Among 10 crystals that contain zirconium, the aim is to find a crystal with a maximum zone-centre phonon frequency without LO shift of 694.6 cm⁻¹, within 20.0 cm⁻¹. The calculations use PET-OMat-S in UPET and treat one candidate at a time. The following table lists the volume per atom of each candidate, taken from earlier calculations.

| candidate | structure | volume per atom (Å³) |
|---|---|---|
| ZrMo2CN2 | P3m1 | 10.94 |
| ZrHfV2O8 | P422 | 10.64 |
| Zr2TiMoSi8 | P2 | 15.19 |
| ZrTi2CrC4 | C2/m | 10.52 |
| Zr2TaNbN4 | P-6m2 | 11.39 |
| ZrHfAs4 | Pmn2_1 | 19.17 |
| ZrWC2 | P4/mmm | 11.56 |
| ZrOs | CsCl type | 17.71 |
| Zr2Hf3Ti2Si5 | C2 | 17.67 |
| ZrTi2MoSi4 | Pmm2 | 15.71 |

Since earlier results for crystals that contain zirconium show that those with a larger volume per atom mostly have a lower maximum zone-centre phonon frequency without LO shift, the volume per atom of each candidate offered a guide to where its maximum zone-centre phonon frequency without LO shift would lie. The search starts with ZrOs, which gives a maximum zone-centre phonon frequency without LO shift of 171.1 cm⁻¹. The result lies below the target. The next candidate therefore has a smaller volume per atom: ZrTi2CrC4, at 10.52 Å³, which gives 706.7 cm⁻¹. This matches the target of 694.6 cm⁻¹, so the search stops with this crystal.